Adjusting the density of In4Te2SeS (P3m1) by biaxial strain in the (0001) plane

At which biaxial strain in the (0001) plane does In4Te2SeS (P3m1) have a density of 5.56 g/cm³, within 0.01 g/cm³? Calculations with PBE+D3(BJ) in GPAW 26.7.0 provide the answer. Runs exist for -1.5, -0.75, 0, +0.75 and +1.5 % and for no other settings, so the question has to be answered on this grid.

We start at 0 % and obtain 5.51 g/cm³.

As stretching a crystal usually lowers its density, and the present value is too low, the search moves towards -0.75 %. With this setting we obtain 5.56 g/cm³. This agrees with the target within the tolerance, which concludes the search.